Using PBE in VASP 6.6.1, we look for the biaxial strain in the (100) plane that brings the band gap of Zn5CdO6 (Cm) to 0.36 eV, within 0.01 eV. Keep in mind, though, that runs are possible at 0, +0.8, +1.6 and +2.4 % and nowhere in between.

We start at 0 %, which gives 0.44 eV. The first run lay at the limit of the available settings, and its value is too high. Of the settings left, +1.6 % is taken next. The result is 0.40 eV.

The step was in the right direction but too small. At +2.4 %, further on, we get 0.36 eV. That is close enough, and with three runs made the search is finished.